## Search among sheets that contain iodine for a given electron affinity

Target: an electron affinity of 2.778 eV, within 0.100 eV, among 9 sheets that contain iodine. Candidates are run one by one with PBEsol in GPAW. Candidates and their band gap, known from earlier calculations:

| candidate | band gap (eV) |
|---|---|
| MgI2 | 3.633 |
| TaNbSe2S2I4 | 1.348 |
| ZnSnI6 | 0.917 |
| Na2ReI3Br3 | 0.905 |
| Na2ReI6 | 0.868 |
| ZnSnI4Br2 | 1.199 |
| CaI2 | 3.759 |
| CuI | 2.067 |
| InI3 | 1.837 |

Earlier results show a pattern for sheets that contain iodine. Those with a larger band gap mostly have a smaller electron affinity, which guides the next pick.

The search starts with InI3, which gives 4.473 eV. Too high, so next is MgI2, with its larger band gap (3.633 eV). It comes out at 2.758 eV. This is the crystal that was sought, and the search ends.